Finding the biaxial strain in the (0001) plane that gives WMoSe3S (P3m1) a chosen volume per atom

For WMoSe3S (P3m1), we search for the biaxial strain in the (0001) plane at which the volume per atom equals 18.66 Å³ within 0.03 Å³. All runs use PBE+D3(BJ) in GPAW. Runs are possible at -2.25, -1.5, -0.75 and 0 %, and at no other setting.

At 0 %, the first calculation yields 19.10 Å³. We know that stretching a crystal usually gives it more volume. With the current value too high, this points to -0.75 %, which yields 18.88 Å³.

The linear estimate from the last two runs points to about -1.50 %. We run at -1.5 %, the closest available setting, and obtain 18.66 Å³. This matches the target 18.66 Å³ within the tolerance, so no further run is needed. The search uses three runs.